At which thickness of a film with (110) faces does the density of states near the Fermi level of W (bcc) hit 0.70 states/eV per atom, within 0.01 states/eV per atom? We find out by running PW91 calculations in FLEUR. The geometries were taken as relaxed with PBEsol, a different method from the one used for these results. For this study, runs are limited to 6.7, 9, 11.2 and 13.5 Å, with nothing in between.

Starting point: 11.2 Å, which gives 0.67 states/eV per atom. Too low so far. One run is not enough to know which way to go, so a second one at 13.5 Å follows, giving 0.62 states/eV per atom. That moved away from the target, so we switch to the other side and try 9 Å. Result: 0.70 states/eV per atom. The search ends here, since this is within the tolerance. Total: three runs.

To keep things easy to follow, all runs so far are collected below in the order they were done.

| thickness (Å) | DOS within 0.2 eV of the Fermi level (states/eV per atom) |
|---|---|
| 11.2 | 0.67 |
| 13.5 | 0.62 |
| 9 | 0.70 |